Searching crystals that contain aluminium for a target effective electron mass

There are 9 crystals that contain aluminium to choose from. We want an effective electron mass of 0.358 mₑ, with a tolerance of 0.010 mₑ. GPAW computes one candidate at a time with PBEsol. The minimum direct gaps below are taken from earlier calculations, one per candidate.

| candidate | structure | minimum direct gap (eV) |
|---|---|---|
| AlNO4 | P2_1 | 5.6 |
| ScAlN2 | C2/m | 1.6 |
| RbKAl2F8 | Cmmm | 7.1 |
| Al4SbAs3 | I-42m | 1.0 |
| Al2GaSb2P | Imm2 | 0.6 |
| MgHfAl2O6 | R32 | 3.7 |
| Al2InSbP2 | I-4m2 | 0.9 |
| Al2InAs3 | I-4m2 | 1.0 |
| MgHfAl2O6 | P4/mmm | 2.8 |

Among crystals that contain aluminium, a larger minimum direct gap mostly goes with a larger effective electron mass. Earlier results show this. We use it to pick the next candidate.

1. The first candidate is Al4SbAs3. Its effective electron mass comes out as 0.185 mₑ.
2. Too low. The next candidate needs a larger minimum direct gap. We take MgHfAl2O6 (R32), at 3.7 eV. The result is 0.485 mₑ.
3. A linear estimate asks for a minimum direct gap of about 2.6 eV. Of the remaining crystals, MgHfAl2O6 (P4/mmm) is nearest, with 2.8 eV. This gives 0.353 mₑ.

This crystal meets the target of 0.358 mₑ. The search stops here.